This experiment determines, with PBEsol in SIESTA 5.4.2, the pressure at which K2GeSnCl6 (P4/mmm) has a lattice parameter c within 0.03 Å of 10.10 Å. The available settings are limited to 0, 2, 4, 6 and 8 GPa, and each run uses one of these.

An initial run at 0 GPa returns 10.62 Å. The current result is too high. It is known that pressure usually shortens the lattice parameters, so the search moves to 4 GPa, where the value is 10.25 Å.

On a linear estimate the target lies at about 5.6 GPa. Of the settings available, 6 GPa is nearest. It gives 10.11 Å. This meets the target of 10.10 Å within the tolerance, and the search stops here.